The question is which of 11 point defects in crystals that contain selenium has a defect formation energy equal to 3.06 eV to within 0.10 eV. Candidates are calculated one after another with r2SCAN+D3(BJ), using GPAW 26.7.0. For each candidate, the outward shift of the neighbours from earlier calculations is as follows.

```
candidate    crystal structure                                                      defect  mean outward shift of neighbours (Å)
NbMo3Se8                  Pmm2                  Mo vacancy (site 3 of 3), cell of 23 atoms                                  0.00
TaWSe3S                   P3m1                                Ta vacancy, cell of 23 atoms                                  0.02
HfSnSe4                  P-3m1                                Sn vacancy, cell of 23 atoms                                 −0.04
Sn4Se7S                     Pm                  Sn vacancy (site 1 of 4), cell of 23 atoms                                 −0.36
SnSeS                   P6_3mc                          S-on-Sn antisite, cell of 24 atoms                                 −0.07
SiSe2                   P2_1/c                  Si vacancy (site 1 of 2), cell of 23 atoms                                 −0.45
W2SeS3                   P-3m1          W vacancy (next to 3 S and 3 Se), cell of 35 atoms                                 −0.01
HfPtSe2S2                   Pm                         Pt-on-Hf antisite, cell of 24 atoms                                 −0.13
ZrHfSe2S2                   Pm  S-on-Se antisite (next to 2 Hf and 1 Zr), cell of 24 atoms                                 −0.02
HfSeS                       Cm                  Se vacancy (site 3 of 3), cell of 26 atoms                                  0.31
Bi3SbTe4Se2                R3m                  Se vacancy (site 2 of 2), cell of 29 atoms                                 −0.12
```

Among point defects in crystals that contain selenium, a larger outward shift of the neighbours has mostly gone with a higher defect formation energy in earlier results. The next candidate is chosen on this basis.

Starting with the Ta vacancy in TaWSe3S, the calculation yields a defect formation energy of 4.03 eV. Since the value exceeds the target, the search moves to a smaller outward shift of the neighbours. The S-on-Sn antisite in SnSeS, at −0.07 Å, gives 2.91 eV. A straight line through the last two results puts the target at an outward shift of the neighbours of about −0.06 Å. Of the remaining candidates, the Sn vacancy in HfSnSe4 (−0.04 Å) comes nearest. It gives 3.14 eV. This crystal is the one sought, and the search ends.